To find the pressure that gives Al2Sb4As3P3 (P3m1) a mean nearest-neighbour distance of 2.4916 Å within 0.0020 Å, I ran PET-OMAD-S+D3(BJ) calculations in UPET. We can only run the calculations at 0, 1, 2, 3 and 4 GPa.

At 0 GPa, the first run gives 2.5111 Å.

The value so far is too high. Since pressure usually brings the atoms closer together, the next run was 1 GPa, which gave 2.5009 Å.

The linear estimate from the last two runs is about 1.9 GPa. The closest setting available is 2 GPa, giving 2.4927 Å.

That is close enough to 2.4916 Å, so no further runs are needed.